**Looking through films that contain gallium for a set ionisation energy**

Here are 12 films that contain gallium. We want one whose ionisation energy comes to 5.340 eV, within 0.030 eV. Candidates are calculated one after another with PBE+D3 in GPAW 26.7.0. The crystal structures were relaxed beforehand with PBEsol. Each candidate's band gap is already known from past calculations. The table gathers them in one place.

```
candidate,crystal structure,film,band gap (eV)
Ga2AsP(110),I-42d,13.7 Å,0.8
GaInP2(11-20),R3m,8.0 Å,1.3
GaInN2(010),Pmc2_1,17.5 Å,0.5
AlGa2As2P(100),I-4m2,4.0 Å,1.7
GaInBP3(11-20),P3m1,3.7 Å,1.6
GaAlSb2(11-20),R3m,4.3 Å,1.2
GaAlN2(100),Pmn2_1,9.4 Å,2.5
Ga3InSbAs3(010),Cm,10.4 Å,0.7
Ga3As2P(10-10),P6_3mc,10.2 Å,1.0
GaIn2P3(11-20),P3m1,8.1 Å,1.4
AlGaPN(010),Cm,8.7 Å,0.9
GaInSbAs(11-20),P3m1,6.4 Å,0.4
```

Earlier results for films that contain gallium show a pattern. Those with a larger band gap mostly have a higher ionisation energy. That helps steer the search.

Starting with GaAlSb2(11-20), we get 4.958 eV. The result is too low. The next pick is AlGa2As2P(100), with a larger band gap of 1.7 eV. It returns 5.411 eV. A straight line through the last two results puts the target at a band gap of about 1.6 eV. Of the candidates left, GaInBP3(11-20) comes nearest, at 1.6 eV. It gives 5.496 eV. Against expectation, the result for GaInBP3(11-20) drifts away from the target. So the band gap is only part of the picture. The search carries on. Since the result is above the target, the next candidate has a smaller band gap. The choice is GaInP2(11-20) (1.3 eV), which gives 5.326 eV. That result is close enough to the target of 5.340 eV. The search ends with this crystal.